We search among 10 films with (110) faces for a crystal with an electron affinity of 1.29 eV, within 0.10 eV. We calculate the electron affinity for one candidate at a time with HSE06@PBE in GPAW. Before computing these values, we optimize the structures with LDA. The table below gives the band gap of every candidate from earlier calculations.

<table>
<tr><th>candidate</th><th>crystal structure</th><th>film</th><th>band gap (eV)</th></tr>
<tr><td>AgInTe2(110)</td><td>I-42d</td><td>4.5 Å</td><td>2.3</td></tr>
<tr><td>ZrHfO4(110)</td><td>I4_1/a</td><td>7.1 Å</td><td>5.5</td></tr>
<tr><td>MgZnO2(110)</td><td>P4/mmm</td><td>10.5 Å</td><td>3.2</td></tr>
<tr><td>K2Se3(110)</td><td>Cmc2_1</td><td>6.0 Å</td><td>2.3</td></tr>
<tr><td>In2Si2O7(110)</td><td>C2/m</td><td>5.1 Å</td><td>4.1</td></tr>
<tr><td>CsCl(110)</td><td>CsCl type</td><td>14.0 Å</td><td>5.7</td></tr>
<tr><td>AlAgTe2(110)</td><td>I-42d</td><td>8.8 Å</td><td>2.1</td></tr>
<tr><td>In3AsP2(110)</td><td>–</td><td>12 Å, As at the surface</td><td>1.6</td></tr>
<tr><td>KNa2AgH4(110)</td><td>–</td><td>10 Å, Ag at the surface</td><td>2.2</td></tr>
<tr><td>Al2Ga3N5(110)</td><td>–</td><td>8 Å, Al at the surface</td><td>2.9</td></tr>
</table>

The choice of candidates follows a trend seen in earlier results for films with (110) faces. In these, a larger band gap usually comes with a smaller electron affinity.

1. The search begins with K2Se3(110), which yields 2.47 eV.
2. The result lies above the target, which points to In2Si2O7(110) with its larger band gap of 4.1 eV. It yields 4.51 eV.
3. Against expectation, the result for In2Si2O7(110) is further from the target, so the band gap gives only partial guidance. We keep searching. A larger band gap should lower the result, so we calculate CsCl(110), with 5.7 eV, and find 0.71 eV.
4. A straight line through the last two results puts the target at a band gap of about 5.5 eV. Of the remaining candidates, ZrHfO4(110) comes closest (5.5 eV) and gives 1.33 eV.

This makes it the crystal sought, and the search stops here.